For GeSb2Te4 (R-3m), the strain along [1-100] under uniaxial stress giving a volume per atom of 28.87 Å³ (within 0.01 Å³) is determined by a series of PBEsol runs in VASP. Calculations are available for -1, 0, +1 and +2 % only.

The search is started at +1 %, which gives 28.91 Å³. So far the value is too high. −1 % is tried next, since stretching a crystal usually gives it more volume. It gives 28.78 Å³. A linear estimate from the last two runs places the target at about +0.4 %, so the nearest available setting, 0 %, is used. It gives 28.86 Å³. This is within the tolerance, and the search is ended.